Selection of a candidate from films with (001) faces on the basis of electron affinity

This section describes a search among 15 films with (001) faces for an electron affinity of 2.660 eV (tolerance 0.200 eV). Candidates were calculated sequentially with PBEsol in VASP 6.6.1. Earlier calculations provide the band gap for every candidate. These values are collected in the following table.

```
candidate       crystal structure                     film  band gap (eV)
BaZrS3(001)                  Pnma                   13.9 Å            1.0
Na3PS4(001)                 I-43m                    6.9 Å            2.7
AgIO4(001)                 I4_1/a                    5.8 Å            0.2
SrS(001)                rock salt                    9.0 Å            2.4
GeSnO4(001)                I4_1/a                    8.0 Å            1.2
BeO(001)                 P4_2/mnm                   10.8 Å            5.5
NaSi2(001)                 P4_132                    6.4 Å            0.2
CsSrBr3(001)                 Pnma                   12.1 Å            4.0
LiF(001)                        –  10 Å, Li at the surface            7.0
TeO2(001)                P4_32_12                    7.4 Å            3.3
TiGeO4(001)                P2_1/c                    7.4 Å            1.9
BaI2(001)                    Pnma                   10.6 Å            3.9
ZnSnO3(001)                  C2/m                   17.6 Å            1.3
Ge(001)                   diamond          9.9 Å, H-capped            1.0
Si2Sn3O10(001)                  –   8 Å, Si at the surface            0.6
```

For films with (001) faces, earlier calculations indicate that the electron affinity is mostly smaller where the band gap is larger. This relation informed the order in which candidates were examined.

The first candidate is AgIO4(001), for which the electron affinity comes out at 6.808 eV. Since the result is too high, a candidate with a larger band gap was selected, namely CsSrBr3(001) (4.0 eV), which gives 2.528 eV. This crystal meets the requirement, and no further candidates were examined.